**Searching over the pressure for a chosen volume per atom of Ga2B2AsN3 (Pmm2)**

At what pressure does Ga2B2AsN3 (Pmm2) get a volume per atom of 13.342 Å³, within 0.070 Å³? Calculations with rVV10 in the unnamed code answer that. Settings other than 0, 1, 2, 3 and 4 GPa could not be run, so only those values are covered.

Starting at 0 GPa, the result is 14.811 Å³. Here the physics helps: pressure lowers the volume per atom. With the current value too high, the search moves to 1 GPa, giving 14.307 Å³. Linearly, the last two runs point to about 2.9 GPa. I used 3 GPa, the nearest setting, and got 13.596 Å³. From a linear estimate through the last two runs, the target should be near 3.7 GPa. The closest available setting, 4 GPa, gives 13.333 Å³. That is within tolerance of the target, so the search stops here.

If you want to check the numbers, every run is in the table below, in the order of the steps above.

```
pressure (GPa)  volume per atom (Å³)
0                             14.811
1                             14.307
3                             13.596
4                             13.333
```